The aim was to find the share of In replaced by Ga that brings the volume per atom of In2O3 (R-3c) to 10.389 Å³, within 0.200 Å³. The calculations used PBEsol in VASP 6.6.1. The accessible settings are restricted to 0, 25, 50, 75 and 100 %.

The first run, at 25 %, gave 11.945 Å³. The value was too high, but one run cannot show the direction. We therefore ran a second calculation at 75 % and obtained 10.431 Å³. This lies within the tolerance of the target value. No further runs are needed.